We search for the strain along [0001] under uniaxial stress that brings the effective hole mass of Si3N4 (P6_3/m) to 1.005 mₑ within 0.004 mₑ, using PBE in VASP 6.6.1. The setup permits calculations at -1.6, -0.8, 0, +0.8 and +1.6 % and at no other settings.

At -0.8 %, the first run yields 1.070 mₑ. Too high. Since one point does not fix the direction, a second run at +0.8 % follows and yields 1.024 mₑ. The linear estimate from the last two runs puts the target near +1.46 %. We run the closest setting, +1.6 %, and get 1.006 mₑ. That result meets the tolerance, and the search ends after three runs.